A volume per atom of 23.827 Å³, within 0.300 Å³, was sought for GeSe2 (I-42d) by varying the pressure. All runs were performed with PET-MAD-S 1.6 in UPET. Results can be obtained at 0, 2, 4, 6 and 8 GPa, and at no other settings.

Initially, a value of 22.907 Å³ was obtained at 6 GPa. The result up to this point was too low. This, together with the fact that pressure lowers the volume per atom, led to 4 GPa being calculated next, and 23.955 Å³ was obtained. This result is within the tolerance, so the search was concluded. Between the runs, exactly 23.827 Å³ is reached by interpolation at about 4.24 GPa.